Among 9 films that contain aluminium, which one has an electron affinity of 2.14 eV to within 0.03 eV? I find out by calculating candidates one by one with HSE06@PBE, in GPAW. Before these calculations I relaxed the crystal structures with a different method, PBE.

Earlier calculations give the following values of band gap for the candidates.

| candidate | crystal structure | film | band gap (eV) |
|---|---|---|---|
| AlGa2InP4(010) | Cm | 5.9 Å | 1.833 |
| AlBN2(11-20) | P3m1 | 8.6 Å | 3.890 |
| GaAlAs2(11-20) | R3m | 4.1 Å | 2.425 |
| AlGaInAs3(11-20) | P3m1 | 8.3 Å | 1.763 |
| Al2Ga3As3P2(100) | Imm2 | 4.0 Å | 2.567 |
| Al3B3SbN5(11-20) | – | 9 Å, Sb at the surface | 1.903 |
| Al5InN6(10-10) | P31m | 4.8 Å | 2.827 |
| GaAlP2(100) | P-4m2 | 13.6 Å | 1.774 |
| Al4GaAs5(100) | Imm2 | 8.1 Å | 1.839 |

The choice is guided by a trend seen earlier for films that contain aluminium. Where the band gap is larger, the electron affinity is mostly smaller.

A first calculation, for Al4GaAs5(100), gives an electron affinity of 3.85 eV. The value exceeds the target. Next comes AlBN2(11-20), with a larger band gap of 3.890 eV, and it gives 2.12 eV. This crystal meets the target of 2.14 eV, so the search ends here.